The question is which of 9 crystals that contain antimony reaches a volume per atom of 13.8 Å³, with a tolerance of 0.9 Å³. Candidates are calculated individually with CHGNet 0.3.0+D3(BJ) in the chgnet package.

Each candidate's mean atomic mass is known beforehand and is given in the table below.

```
candidate,structure,mean atomic mass (u)
Al4SbAs3,P-43m,56.8
Sb2O3,Fd-3m,58.3
BaCuSb,P6_3/mmc,107.5
Rb2AgSbCl6,Fm-3m,61.3
Cs2InSbBr6,Fm-3m,98.2
Sb2O5,Cmcm,46.2
Sb2Te2Se,R-3m,115.5
InSb,zinc blende,118.3
Ca2ScSbO6,I4/m,34.3
```

Among crystals that contain antimony, a higher mean atomic mass has mostly gone with a larger volume per atom in earlier results. The choice of candidates follows this trend. The first candidate is Sb2Te2Se, with a volume per atom of 29.7 Å³. The result is too high, so the next candidate has a lower mean atomic mass: Rb2AgSbCl6, at 61.3 u. It gives 29.3 Å³. Above target. Next is Ca2ScSbO6, chosen for its lower mean atomic mass (34.3 u), with the result 12.4 Å³. Joining the two most recent results by a straight line indicates a mean atomic mass of about 36.5 u. Among those left, Sb2O5 (46.2 u) lies nearest and gives 13.9 Å³. This is within the tolerance. The search ends after four runs with this crystal.